# Search among films that contain nickel for a specified work function

Calculations with r2SCAN in VASP were performed for one candidate at a time, in order to identify among 12 films that contain nickel one whose work function is 4.28 eV, within 0.06 eV. The candidates are listed below together with their mean nearest-neighbour distance, as determined in earlier calculations.

| candidate | crystal structure | film | mean nearest-neighbour distance (Å) |
|---|---|---|---|
| Ni3Sn4(110) | C2/m | 7.6 Å | 2.53 |
| CoNi2Si6(100) | I4/mmm | 3.8 Å | 2.28 |
| AlNiCu(110) | I4mm | 6.2 Å | 2.42 |
| Li2InNi(110) | F-43m | 8.7 Å | 2.57 |
| HfNiGe2(100) | Pmn2_1 | 7.8 Å | 2.46 |
| La2InNi2(100) | P4/mbm | 11.3 Å | 2.69 |
| Mg4Ni3(001) | C2/m | 10.7 Å | 2.46 |
| HfCoNiSi2(100) | P4/nmm | 7.4 Å | 2.31 |
| NiW(110) | P4/mmm | 5.6 Å | 2.56 |
| TiNiGe2(010) | Pmn2_1 | 11.5 Å | 2.46 |
| Co2NiSi6(100) | I4/mmm | 5.6 Å | 2.28 |
| Ni2BiAs(11-20) | P-6m2 | 5.7 Å | 2.41 |

Among films that contain nickel, a larger mean nearest-neighbour distance has been found in earlier results to go mostly with a smaller work function, and the choice of candidates was guided accordingly.

First, Ni3Sn4(110) was calculated, yielding a work function of 4.61 eV. This result is too high, so a candidate with a larger mean nearest-neighbour distance was taken next: Li2InNi(110), with a mean nearest-neighbour distance of 2.57 Å. It gave 3.93 eV. Drawing a straight line through the last two results gives a mean nearest-neighbour distance of about 2.55 Å. Calculation of NiW(110), the nearest remaining candidate at 2.56 Å, yielded 4.31 eV. This crystal is thus the one that was looked for, and no further candidates were calculated.